We sought, among 10 crystals that contain hafnium, one with a band gap of 0.53 eV, within 0.05 eV. The band gap was calculated for one candidate at a time, using LAK in VASP. The crystal structures used here had previously been relaxed with r2SCAN+D3(BJ).

The table below lists the known mean atomic mass of each candidate.

| candidate | structure | mean atomic mass (u) |
|---|---|---|
| HfPtTe4 | P2/m | 147 |
| HfTiSe4 | P2/m | 90 |
| HfTiS6 | Pm | 52 |
| Zr2HfSnTe8 | Cm | 125 |
| Zr2HfSnS8 | Cm | 61 |
| HfS2 | CdI2 type | 81 |
| ZrHf4Se10 | C2/m | 106 |
| Hf4SeS7 | P3m1 | 85 |
| Hf2W2SeS7 | Pm | 86 |
| Hf3Te2 | I4/mmm | 158 |

For crystals that contain hafnium, earlier results indicate that the band gap is mostly smaller where the mean atomic mass is higher. This served as a guide in the search.

With Zr2HfSnS8 as the first candidate, the band gap is 1.25 eV.

With the value above the target, we turned to ZrHf4Se10, whose mean atomic mass is higher at 106 u, giving 0.89 eV.

From the last two results, a straight line meets the target at a mean atomic mass of roughly 151 u. Among those left, HfPtTe4 is nearest with 147 u, and its result is 0.00 eV.

Following the linear estimate of about 123 u for the mean atomic mass, the next candidate was Zr2HfSnTe8 (125 u), which yields 0.00 eV.

With the results in hand and the search rule applied, the wanted crystal is expected to have a mean atomic mass between 106 u and 125 u. Among the candidates not yet tried, none lies in that range, and the search therefore ends here. The closest value was found for ZrHf4Se10, namely 0.89 eV.